We want the density of Pt (fcc) to equal 21.2 g/cm³, within 0.5 g/cm³. The setting we vary is the share of Pt replaced by Rh. Each run is a PBEsol calculation in GPAW 26.7.0. Only the following settings can be chosen for a run: 0, 25, 50, 75 and 100 %.

We begin at 25 %. The first run gives 19.4 g/cm³.

We are too low. A single run cannot show the right direction. The second run, at 75 %, gives 15.0 g/cm³.

Draw a straight line through the last two runs. It reaches the target at about 5 %. The nearest available setting is 0 %, which gives 21.5 g/cm³.

The result is close enough to the target of 21.2 g/cm³. We can stop the search now.